**Finding the strain along the line at right angles to a shortest lattice vector under uniaxial stress that gives WTe2 (single layer) a chosen mean nearest-neighbour distance**

The question here is at which strain along the line at right angles to a shortest lattice vector under uniaxial stress the mean nearest-neighbour distance of WTe2 (single layer) reaches 2.7333 Å, within 0.0010 Å. We answer it with Stillinger-Weber calculations in LAMMPS. The settings we can run are -1.6, -0.8, 0, +0.8 and +1.6 %, and those are the only ones available to us.

A first run at 0 % gives 2.7297 Å. The result is too low. It helps to recall that stretching a crystal usually moves its atoms apart. Following that, we try +0.8 %, which gives 2.7329 Å. This result is close enough to the target of 2.7333 Å, which ends the search.